## Determination of the biaxial strain in the (0001) plane at which AlN (wurtzite) attains a prescribed isotopically pure lattice thermal conductivity at 300 K

For AlN (wurtzite), the biaxial strain in the (0001) plane is sought at which the isotopically pure lattice thermal conductivity at 300 K equals 343.24 W/(m K) within a tolerance of 3.00 W/(m K). The calculations are done with PBEsol in VASP. The settings for which runs can be made are limited to -2.25, -1.5, -0.75 and 0 %. Values between or beyond these cannot be calculated.

A first run is made at 0 %. It gives 305.01 W/(m K).

The first run, at the extreme setting, gave a value that was too low, which leaves only one direction open. The run at -1.5 % comes next and yields 342.99 W/(m K). This result is acceptable within the tolerance, which ends the search.